## Mean nearest-neighbour distance of Sn (diamond) and the pressure required for a given value

Which pressure gives Sn (diamond) a mean nearest-neighbour distance of 2.78 Å, to a tolerance of 0.01 Å? Runs with PBEsol in GPAW settle the question. Results can be obtained at 0, 2, 4 and 6 GPa and at no other setting.

At 0 GPa, the starting point, the result is 2.82 Å. The last value was too high, and pressure usually brings the atoms closer together. Accordingly, 2 GPa is tried next and yields 2.78 Å. That result lies within the tolerance, and the search is complete.